Goal: find the biaxial strain in the (0001) plane at which Zn2GeSnO6 (R3) has a minimum direct gap of 1.587 eV, give or take 0.020 eV. Method: PBE in GPAW 26.7.0. Calculations were possible at -2, -1, 0, +1 and +2 %, and at no other settings.

At 0 % the result is 1.768 eV. The value is above the target, but one run says nothing about the slope. A second run at +2 % gives 1.537 eV. Since the target falls between 0 % and +2 %, I tried +1 % in between and got 1.659 eV. No setting hits the target. +1 % and +2 % are neighbours and their results bracket 1.587 eV, yet both fall outside the tolerance. Best of the two is +2 % at 1.537 eV. Interpolating linearly, the target would be reached near +1.6 %.